Choosing the biaxial strain in the (001) plane that gives HfSnTe2S2 (Imma) a wanted volume per atom

The question is at which biaxial strain in the (001) plane the volume per atom of HfSnTe2S2 (Imma) reaches 26.074 Å³, within 0.070 Å³. Calculations with PBEsol in VASP answer it. The available settings are limited to -2.4, -1.2, 0, +1.2 and +2.4 %.

At 0 %, the first run gives 26.619 Å³. The last value was too high. It is known that stretching a crystal usually gives it more volume. We therefore try -2.4 %. With this setting the result is 25.934 Å³. The target falls between the runs at -2.4 % and 0 %. A run at -1.2 %, which lies in between, gives 26.292 Å³. Settings -2.4 % and -1.2 % sit next to each other in the range. Their results bracket the target of 26.074 Å³. Yet both are outside the tolerance. We report -2.4 % as the closest, with 25.934 Å³. A linear estimate between them gives about -1.9 %.